**Screening crystals of space group P-3m1 that contain oxygen by band gap**

Problem: which of 9 crystals of space group P-3m1 that contain oxygen has a band gap of 2.43 eV, within 0.05 eV? The band gap is calculated with WC in GPAW 26.7.0, one candidate at a time. The crystal structures had been relaxed with PBE beforehand. The mean atomic mass is already known for each candidate and is listed below.

\begin{tabular}{lr}
\hline
candidate & mean atomic mass (u) \\
\hline
BaSr2HfTi2O9 & 48.7 \\
Sr3HfTi2O9 & 45.4 \\
ScNiAu2O4 & 70.2 \\
AlGaCu2O4 & 36.0 \\
Lu2GaInO6 & 63.0 \\
Ba3HfTi2O9 & 55.3 \\
Sc2GaInO6 & 37.0 \\
ScCrAu2O4 & 69.4 \\
Al2GaInO6 & 33.5 \\
\hline
\end{tabular}

Earlier results for crystals of space group P-3m1 that contain oxygen show that those with a higher mean atomic mass mostly have a smaller band gap. This guides the choice of the next candidate. Lu2GaInO6 is calculated first and gives 1.06 eV. The last result is too low, so the next candidate has a lower mean atomic mass: Sc2GaInO6, with 37.0 u. It gives 1.94 eV. The value is below the target. The next candidate, Al2GaInO6, has a lower mean atomic mass of 33.5 u and yields 2.42 eV. This crystal meets the target 2.43 eV within the tolerance, so it is the one sought. The search ends after three runs.